# Crystals that contain selenium: screening by formation energy

This section searches 11 crystals that contain selenium for one whose formation energy is -1.294 eV/atom, within 0.030 eV/atom. Each candidate is calculated separately with SCAN in GPAW.

For each candidate, the mean atomic mass is known in advance. The values are:

```
candidate      structure  mean atomic mass (u)
AlAuSe2            I-42d                  95.5
Zn2Cd2SeS3          P3m1                  66.3
AlCuHg2Se4           I-4                 100.9
Ca2Zn2SeS3          P3m1                  48.3
Mg3TeSe2           I-4m2                  59.7
PbSe           rock salt                 143.1
Zn4Te2SeS          P-42m                  78.5
Li2Se       antifluorite                  31.0
Hf2Si2SeS           P4mm                  87.4
Cd3TeSe2           I-4m2                 103.8
Cd2TeSe             P3m1                 107.8
```

In selecting candidates, use was made of the observation that crystals that contain selenium with a higher mean atomic mass mostly have a higher formation energy, according to earlier results. The first candidate is AlAuSe2, with a calculated formation energy of -0.542 eV/atom. The result lies above the target, so Li2Se, whose mean atomic mass is lower at 31.0 u, is calculated next. It yields -1.416 eV/atom. From the last two results, a linear estimate gives a mean atomic mass of roughly 40.0 u. The nearest remaining candidate, Ca2Zn2SeS3, has 48.3 u and gives -1.437 eV/atom. The calculation for Ca2Zn2SeS3 moved the result away from the target, in contradiction to the rule of thumb. The mean atomic mass alone does not decide the outcome, and further candidates are calculated. Since the result is too low, Zn2Cd2SeS3 is chosen next for its higher mean atomic mass of 66.3 u. Its calculated value is -0.820 eV/atom. The straight line through the two latest results indicates a mean atomic mass of about 52.5 u. Among those left, Mg3TeSe2, at 59.7 u, is nearest. It yields -1.276 eV/atom. Its value lies within the tolerance, and it is thus the crystal sought.